# Searching point defects in crystals that contain nitrogen for a wanted defect formation energy

Our aim was to find a candidate among 12 point defects in crystals that contain nitrogen with a defect formation energy within 0.30 eV of 6.58 eV. The calculations were done one crystal at a time in VASP 6.6.1 with PBEsol. Here are the outward shifts of the neighbours of all the candidates, as found in earlier calculations.

| candidate | crystal structure | defect | mean outward shift of neighbours (Å) |
|---|---|---|---|
| LiH2N | I-4 | Li vacancy (14-fold site), cell of 31 atoms | -0.1 |
| Al2GaInN4 | Cm | N-on-Ga antisite, cell of 32 atoms | 0.1 |
| Li14P2N6O3 | P-3 | N vacancy, cell of 24 atoms | 0.0 |
| YSc2Al2N5 | R3m | Sc vacancy (site 1 of 2), cell of 39 atoms | 0.1 |
| Sc2AlIn2N5 | Imm2 | N vacancy (site 1 of 5), cell of 29 atoms | 0.0 |
| In3AsPN | Imm2 | In vacancy (next to 2 N and 2 P), cell of 29 atoms | -0.2 |
| Zr2TaC2N | I4/mmm | N vacancy, cell of 29 atoms | 0.1 |
| Si2GeN4 | Cc | N vacancy (site 1 of 4), cell of 27 atoms | -0.1 |
| HfNbCN | P4/mmm | Hf vacancy, +1.5% biaxial strain in the (001) plane, cell of 31 atoms | 0.0 |
| ZrHf4CN4 | R3m | Hf vacancy (site 2 of 4), cell of 29 atoms | 0.1 |
| GaN | wurtzite | Ga vacancy, cell of 35 atoms | 0.2 |
| YSc3InN5 | Cm | Sc vacancy (site 2 of 3), cell of 29 atoms | 0.2 |

Among point defects in crystals that contain nitrogen, earlier results show that a higher defect formation energy is mostly found where the outward shift of the neighbours is larger. This guided our choice.

For the Sc vacancy in YSc3InN5, our first candidate, we get a defect formation energy of 9.43 eV. The value is above the target, so we picked the N-on-Ga antisite in Al2GaInN4, which has a smaller outward shift of the neighbours (0.1 Å). Its result is 6.39 eV. This matches 6.58 eV within the tolerance, so the search is over.